Which of 14 crystals that contain rhodium has a volume per atom of 12.160 Å³, to within 0.500 Å³? We calculate the volume per atom for one candidate at a time, using SevenNet-0 in SevenNet 0.13.0. We can make use of the mean atomic mass, which is known for every candidate and given in this table.

```
candidate              mean atomic mass (u)
TiTaCo2Rh2Ru2 (Pmmm)                     94
LiLuRhSb (F-43m)                        102
Rh6GePb (P-6m2)                         112
KInRh (half-Heusler)                     86
VRh3 (Cu3Au type)                        90
Rh3Re (P6_3/mmc)                        124
CoRh3 (Cu3Au type)                       92
RhBi2 (P2_1/c)                          174
Cr3Rh (Pm-3n)                            65
CdRh2Ge2Pb (Cm)                         112
MnGaNiRh (Pmmm)                          72
HfRhSb (half-Heusler)                   134
CdRh2GePb2 (Fmm2)                       134
NiCuRh (P3m1)                            75
```

Earlier results for crystals that contain rhodium show that those with a higher mean atomic mass mostly have a larger volume per atom. We use this to guide our choice. We begin with VRh3, which gives a volume per atom of 13.896 Å³. The result is above the target, so the next candidate should have a lower mean atomic mass. We choose KInRh, with 86 u, and get 26.525 Å³. This time the rule of thumb fails: KInRh is further from the target than before. So mean atomic mass is not all that counts, and we keep going. Since the value is too high, we look for a lower mean atomic mass. Cr3Rh has 65 u, and its result is 12.463 Å³. This is close enough, so this crystal is our answer after three runs.